## The Fermi velocity of PtRu (WC type) as a function of pressure: locating the target

For PtRu (WC type), we are looking for the pressure that gives a Fermi velocity of 3.59 ×10⁵ m/s within 0.01 ×10⁵ m/s. Each run is a PBEsol calculation in FLEUR. All geometries come from an earlier relaxation with r2SCAN. For now, the set of settings we can run is limited to 0, 2, 4, 6 and 8 GPa.

We started at 0 GPa and got 3.56 ×10⁵ m/s.

A value that is too low from the very end of the range narrows things down to one side. Our next run therefore used 2 GPa, and it returned 3.59 ×10⁵ m/s.

That is within the tolerance, so the search ends here after two runs.